### Finding a target formation energy among crystals of space group R3m

This entry searches 10 crystals of space group R3m for a formation energy of -0.68 eV/atom, within 0.06 eV/atom. Each candidate is calculated in turn with PBEsol in Quantum ESPRESSO. The mean atomic mass of each candidate is already known and listed below.

<table>
<tr><th>candidate</th><th>mean atomic mass (u)</th></tr>
<tr><td>Sc2Hf3BC4</td><td>68.4</td></tr>
<tr><td>Zn5Te2S3</td><td>67.8</td></tr>
<tr><td>AlAgO2</td><td>41.7</td></tr>
<tr><td>AlGa3InP5</td><td>50.6</td></tr>
<tr><td>SrAg3AuSb2</td><td>121.7</td></tr>
<tr><td>Li3AgPCl</td><td>32.5</td></tr>
<tr><td>YZnGaO4</td><td>41.1</td></tr>
<tr><td>In7Sb2As5</td><td>101.6</td></tr>
<tr><td>Mg2Ag2CO</td><td>48.7</td></tr>
<tr><td>VGe2Sb</td><td>79.5</td></tr>
</table>

Earlier data on crystals of space group R3m link the mean atomic mass to the formation energy. A higher mean atomic mass there mostly means a higher formation energy. This directs the search.

The first candidate is SrAg3AuSb2. Its formation energy comes out at -0.30 eV/atom.

Above the target. The search turns to In7Sb2As5, whose mean atomic mass is 101.6 u, a lower value. Its result is -0.14 eV/atom.

In7Sb2As5 did not behave as the rule of thumb expects. Its result went further from the target. So the mean atomic mass alone does not decide. Being too high, the result points towards a lower mean atomic mass. The choice falls on VGe2Sb (79.5 u), which gives 0.17 eV/atom.

The result for VGe2Sb moved away from the target, against the rule of thumb. The mean atomic mass is not all that counts. Since the result is too high, the search turns to AlGa3InP5, whose mean atomic mass is lower at 50.6 u. Its result is -0.38 eV/atom.

A straight line through the last two results puts the target at a mean atomic mass of about 34.8 u. Of the candidates left, Li3AgPCl comes nearest, with 32.5 u. It gives -0.70 eV/atom.

The crystal meets the target. No further candidates are needed.